We want the biaxial strain in the (0001) plane at which CoIr2 (CdI2 type) has a density of 18.31 g/cm³, to within 0.04 g/cm³. The runs use PBEsol in Quantum ESPRESSO 7.5. The available settings are 0, +1, +2 and +3 %. There are no runs at any other setting.

The first run is at 0 % and gives 18.87 g/cm³. We know that stretching a crystal usually lowers its density. With the current value too high, that points to +1 %, and the run there gives 18.59 g/cm³. A linear estimate from the last two runs gives about +2.0 %. The closest available setting is +2 %, and it gives 18.32 g/cm³. That is close enough to 18.31 g/cm³, within the tolerance, so the search ends after three runs.